## Finding the biaxial strain in the (0001) plane that gives Ni2Pt (P-3m1) a chosen mean nearest-neighbour distance

Calculations with AM05 in SIESTA are used to answer one question: at which biaxial strain in the (0001) plane does Ni2Pt (P-3m1) reach a mean nearest-neighbour distance of 2.477 Å, within 0.001 Å? Only a fixed set of settings can be run: -3, -2, -1 and 0 %.

The search begins at 0 %, and this run gives 2.483 Å.

Here the result is too high. Since stretching a crystal usually moves its atoms apart, we can tell where to look rather than guess. The next run uses -1 %, and it yields 2.477 Å. We are now within the tolerance, and the search is complete.